At which pressure does the maximum zone-centre phonon frequency without LO shift of AlH3 (R-3c) come to 2005.17 cm⁻¹, within 1.00 cm⁻¹? This is answered with calculations using PBE in VASP. The choice is limited to 0, 1.5, 3 and 4.5 GPa, because runs were possible only at these settings.

A first run at 1.5 GPa results in 1989.01 cm⁻¹. This lies below the target. To find out which way to go, a second run is made at 3 GPa, and it gives 1996.37 cm⁻¹. A linear estimate from the last two runs puts the target at about 4.8 GPa, so the next run is at 4.5 GPa, the nearest setting available. It gives 2005.69 cm⁻¹. This is within the tolerance, so the search ended after three runs.